## Data on SiS2 (Ibam): minimum optical phonon frequency versus pressure

This section follows a search for the pressure that brings the minimum optical phonon frequency of SiS2 (Ibam) to 130 cm⁻¹, with a tolerance of 3 cm⁻¹, based on PBE+D3(BJ) runs in VASP 6.6.1. Runs are available at 0, 2, 4 and 8 GPa and at no other settings, which means the setting in question can only be one of these.

A first calculation at 0 GPa yields 85 cm⁻¹. With the first run placed at an extreme setting and its result too low, the remaining choices all lay on one side of it. The search therefore continued with 2 GPa, and the result there was 114 cm⁻¹.

A straight line through the last two runs reaches the target at about 3.1 GPa, so the nearest available setting, 4 GPa, is taken next and gives 131 cm⁻¹. Since the value is within the tolerance, the search ends at this run, having used three runs in total.